### Finding the biaxial strain in the (111) plane that gives Nb (bcc) a target in-plane stress

Search over biaxial strain in the (111) plane for Nb (bcc), target in-plane stress 3.6 GPa within 0.4 GPa, using EAM in LAMMPS. Runs are possible only at -2.4, -1.2, +1.2 and +2.4 %.

First run at +1.2 %: 1.7 GPa. The result so far is too low, and more stretching needs more tensile stress. +2.4 % is therefore next and gives 3.9 GPa. This lies within tolerance. No further runs are needed. For exactly 3.6 GPa, interpolation between runs gives about +2.24 %.